### Picking out one of the crystals that contain phosphorus with a given lattice thermal conductivity at 300 K

Which of these 10 crystals that contain phosphorus has a lattice thermal conductivity at 300 K of 27.19 W/(m K), give or take 1.00 W/(m K)? We go through them one by one, computing the lattice thermal conductivity at 300 K with PET-OMat-S in UPET.

The earlier calculations give us the transverse speed of sound of every candidate, as the table shows:

| candidate | transverse speed of sound (km/s) |
|---|---|
| Al3Sb2P (Imm2) | 3.0 |
| AlIn2Sb2P (I-4m2) | 2.3 |
| Al3BAsP3 (Pmm2) | 4.2 |
| GaBP2 (P-4m2) | 4.5 |
| CsMg4P3 (P4/mmm) | 2.7 |
| In6Sb5P (Pmm2) | 1.9 |
| AlIn5As3P3 (P3m1) | 2.5 |
| In5SbAs3P (R3m) | 2.1 |
| In3AsP2 (I-4m2) | 2.4 |
| AlIn2AsP2 (I-4m2) | 2.8 |

Among earlier results for crystals that contain phosphorus, those with a higher transverse speed of sound mostly have a higher lattice thermal conductivity at 300 K, so that is what guides the choice here. The first candidate is AlIn2Sb2P, with a lattice thermal conductivity at 300 K of 14.35 W/(m K). We're below the target, so we pick AlIn2AsP2, whose transverse speed of sound of 2.8 km/s is higher. That gives 17.62 W/(m K). Drawing a straight line through the last two points, the target should sit near a transverse speed of sound of 4.3 km/s. The closest remaining candidate is Al3BAsP3, at 4.2 km/s, which gives 22.56 W/(m K). Since that is too low, GaBP2, with a higher transverse speed of sound of 4.5 km/s, is next. Result: 70.54 W/(m K). If you put the results up on the board next to the rule that guided the search, they say the transverse speed of sound of the crystal we are looking for ought to lie between 4.2 km/s and 4.5 km/s. When we check the candidates we have not tried yet, though, none of them lands in that range. The nearest result was 22.56 W/(m K), which came from Al3BAsP3.